# Screening crystals that contain aluminium for a set value of effective electron mass

Candidates from a set of 12 crystals that contain aluminium are calculated in turn, with PBEsol in GPAW 26.7.0, until one has an effective electron mass within 0.020 mₑ of 0.529 mₑ. Values of the minimum direct gap from earlier calculations are given below for all candidates.

```
candidate   structure  minimum direct gap (eV)
Y2ScAlO6       P4/mmm                    2.349
GaAlSb2            Pm                    0.432
AlInAs2         I-42d                    0.748
AlF3             R-3c                    7.709
ZnAlSbTe          R3m                    1.116
Al5Sb2As3        Imm2                    0.682
Cs2NaAlF6       Fm-3m                    6.996
AlIn2Cu3O6       C2/m                    1.301
Al2BP3          I-4m2                    0.892
AlIn3AsP3        Aem2                    0.846
YAl2N3         Cmc2_1                    2.385
Al3Cu2AgO6       C2/m                    2.164
```

The choice is guided by earlier results for crystals that contain aluminium. In these, a larger minimum direct gap mostly accompanies a larger effective electron mass.

The calculation for AlIn3AsP3, the first candidate, yields 0.074 mₑ.

This is too low, so a crystal with a larger minimum direct gap is next: Cs2NaAlF6, with 6.996 eV. It gives 0.450 mₑ.

A value below the target calls for a larger minimum direct gap. The choice is AlF3, whose minimum direct gap is 7.709 eV, and its result is 0.536 mₑ.

The search is complete. This crystal is the one that was looked for.